The biaxial strain in the (100) plane at which the band gap of BaCaTi2O6 (Pmm2) reaches 2.72 eV, within 0.02 eV, is determined from r2SCAN calculations performed with the unnamed plane-wave code. The search was confined to the discrete settings -2.4, -1.2, 0, +1.2 and +2.4 %.

At 0 %, a value of 2.60 eV is obtained. This falls short of the target, and with only one run available the direction of change is unknown. A run at -2.4 % gives 2.38 eV. A straight line through the last two runs reaches the target at about +1.3 %. The nearest available setting, +1.2 %, gives 2.72 eV. With this value, the target of 2.72 eV is reached within the tolerance after three runs, and the search was stopped.